**Finding the pressure at which GaInO3 (P6_3/mmc) reaches a target band gap**

Calculations with r2SCAN in VASP 6.6.1 are used to find the pressure at which the band gap of GaInO3 (P6_3/mmc) equals 2.29 eV to within 0.01 eV. All calculations start from structures relaxed earlier with PBEsol. Within this work, runs are possible at 0, 1.5, 3 and 6 GPa and at no other settings.

First, 0 GPa is tried, giving 2.17 eV.

Because the opening run already used the outermost setting and came out too low, the search could move in one direction only. The next run used 3 GPa, with the result 2.29 eV. With this value inside the tolerance, the search is complete after two runs.